### The pressure at which ReO3 (ReO3 type) reaches the wanted maximum zone-centre phonon frequency without LO shift

For ReO3 (ReO3 type), we want a maximum zone-centre phonon frequency without LO shift of 751 cm⁻¹ (within 7 cm⁻¹) and ask which pressure gives it. Calculations with PBEsol in the unnamed plane-wave code were used to find out. The calculations could be done at 0, 5, 10 and 20 GPa only.

At 0 GPa, the result is 716 cm⁻¹. The value from the first run, at the extreme setting, was too low. With only one direction left to go, we moved on to 5 GPa. This run gave 753 cm⁻¹. This is close enough to 751 cm⁻¹, and we are done after two runs.